### Search over biaxial strain in the (010) plane for a given density of states at the Fermi level of Fe3Co2Ni2 (Cm)

The question is which biaxial strain in the (010) plane brings the density of states at the Fermi level of Fe3Co2Ni2 (Cm) to 1.203 states/eV per atom, with a tolerance of 0.007 states/eV per atom. It is answered with PBEsol calculations in VASP 6.6.1. Only the following settings can be computed: 0, +1.5, +3 and +4.5 %.

A first run at 0 % yields 1.066 states/eV per atom. Starting from an extreme setting gave a value that is too low. That leaves settings on one side only, and the next run, with +3 %, gives 1.163 states/eV per atom.

The last two runs define a straight line that meets the target at about +4.2 %. Running at the nearest available setting, +4.5 %, gives 1.203 states/eV per atom. The value falls inside the tolerance, which ends the search.